The transverse strain of HfC (rock salt) depends on the strain along [001] under uniaxial stress. Using PET-OMAD-S in UPET, we search for the setting that brings it to -0.426 %, within 0.040 %. Calculations can be carried out only at the following settings: -3, -1.5, +1.5 and +3 %.

We begin at -3 % and obtain 0.431 %. Because the current value is too high and a crystal that is stretched in one direction usually shrinks across it, the setting is moved accordingly. The run at +1.5 % gives -0.210 %.

According to a straight line through the last two points, the target lies at roughly +3.0 %. At +3 %, the nearest available setting, the value is -0.413 %. The result falls within the tolerance, and the search stops after three runs.